At what share of K replaced by Na does the median optical transition energy of KHS (Pmc2_1) come to 11.1 eV, within 0.1 eV? Calculations with TASK in VASP will settle this. The structures used here were not relaxed with the same method. They had been relaxed earlier with PBEsol. It is worth stating the constraint explicitly: the only settings available for runs are 0, 25, 75 and 100 %.

We begin at 0 % and obtain 11.3 eV.

With the first run at one end of the range and its value too high, there is only one direction left to search. 75 % comes next and yields 10.7 eV.

If we draw a straight line through the last two points, it meets the target near 25 %. We take 25 %, the closest setting we have, and obtain 11.1 eV.

This result is within the tolerance, so the search is finished.

For reference, all of these runs are collected here in the order they were carried out.

```
share replaced (%)	median optical transition energy (eV)
0	11.3
75	10.7
25	11.1
```